Searching crystals of four elements for a target effective electron mass

Which of these 11 crystals of four elements has an effective electron mass of 0.558 mₑ, to within 0.020 mₑ? We find out by calculating candidates one after another with PBEsol in VASP 6.6.1. The band gap for each candidate is already known from earlier calculations:

\begin{tabular}{lrr}
\hline
candidate & structure & band gap (eV) \\
\hline
TaNbBi2O8 & Pm & 2.1 \\
SrCaI2F2 & R-3m & 2.9 \\
Al3In2SbAs4 & Cm & 0.7 \\
YAl2In2N5 & I-4m2 & 0.9 \\
Mg2Hg2OF6 & Pmmn & 1.9 \\
CsKPb2Cl6 & P4/mmm & 1.8 \\
K2TaSbO6 & Fm-3m & 2.5 \\
RbKCu6S4 & Cm & 0.5 \\
AlGaBi2O6 & P-6m2 & 1.3 \\
Mg3HgSe2S2 & Cmm2 & 1.5 \\
YAl2InN4 & P2/m & 1.4 \\
\hline
\end{tabular}

Within crystals of four elements, the effective electron mass is mostly larger when the band gap is larger, based on earlier results. We lean on that here.

First up is AlGaBi2O6, with an effective electron mass of 0.278 mₑ. Below target, so on to TaNbBi2O8, where the band gap is larger (2.1 eV). It gives 1.069 mₑ. From the last two runs, a linear estimate suggests a band gap near 1.6 eV. Mg3HgSe2S2 is closest among the rest at 1.5 eV, and it comes out at 0.165 mₑ. The straight line through the two most recent results hits the target at about 1.8 eV in band gap. Nearest remaining is CsKPb2Cl6, at 1.8 eV, giving 0.255 mₑ. Too low. Next is Mg2Hg2OF6, whose band gap is larger at 1.9 eV, and it gives 0.557 mₑ. That matches the target of 0.558 mₑ, and the search ends with this crystal.